Problem: at which biaxial strain in the (0001) plane does the volume per atom of Mg (hcp) reach 23.412 Å³, to within 0.070 Å³? We answer this with PBE calculations in VASP. Keep in mind that calculations are available only at -3, -1.5, 0, +1.5 and +3 %, so the answer has to be one of these settings.

Starting at -3 %, we find 22.325 Å³. So far the result is too low. Recall that stretching a crystal usually gives it more volume. Following that, we try -1.5 % next and obtain 22.759 Å³. The last step went the right way but not far enough, so we go further, to 0 %. This gives 22.887 Å³. Continuing in the same direction to +3 %, we find 23.815 Å³. From the last two runs, a linear estimate gives roughly +1.7 %. The closest available choice is +1.5 %, where we find 23.445 Å³. The target is met within the tolerance, and the search is complete.

To close, the table shows all runs in the order in which they were made.

| strain (%) | volume per atom (Å³) |
|---|---|
| -3 | 22.325 |
| -1.5 | 22.759 |
| 0 | 22.887 |
| 3 | 23.815 |
| 1.5 | 23.445 |